A target volume per atom of 15.5 Å³, with a tolerance of 0.1 Å³, is set for H2C6S2I2O (P-1). The required pressure is located by calculations with rVV10 in the unnamed plane-wave code. Runs are possible only at the following settings: 0, 1.5, 3 and 4.5 GPa.

The first run, at 0 GPa, gives 16.7 Å³. Because pressure lowers the volume per atom, and the value so far is too high, the search was moved to 1.5 GPa. A value of 15.6 Å³ was found. The tolerance is met, and the search is concluded after two runs.